How the volume per atom of MnRuP2 (P2_1/m) depends on biaxial strain in the (100) plane

The question is at which biaxial strain in the (100) plane the volume per atom of MnRuP2 (P2_1/m) reaches 11.396 Å³, within 0.030 Å³. I answered it with PBEsol calculations in VASP. The runs are limited to -4.5, -3, -1.5 and 0 %.

Starting at 0 %, I got 12.034 Å³. Right now the value is too high. Since stretching a crystal usually gives it more volume, I moved to -3 %. The value there is 11.598 Å³. Drawing a straight line through the last two points puts the target near -4.4 %. The nearest setting I can use is -4.5 %. It gives 11.402 Å³. This one is within the tolerance. The search is finished.